The question here is at which share of Ba replaced by Sr the Young's modulus of BaLiP (P6_3/mmc) reaches 68.16 GPa, within 0.80 GPa, and we answer it with PET-OMAD-S calculations in UPET 0.3.1. We're limited here, because the only settings available for a run are 0, 25, 50, 75 and 100 %.

The first run is at 25 %, and it comes out at 70.97 GPa. Too high, but one run alone doesn't show the direction, so we try 75 % next and get 77.47 GPa. Following a straight line through the last two results lands us near 3 %. Running at the closest setting, 0 %, we get 67.71 GPa. This lands close enough to 68.16 GPa, so we are done after three runs.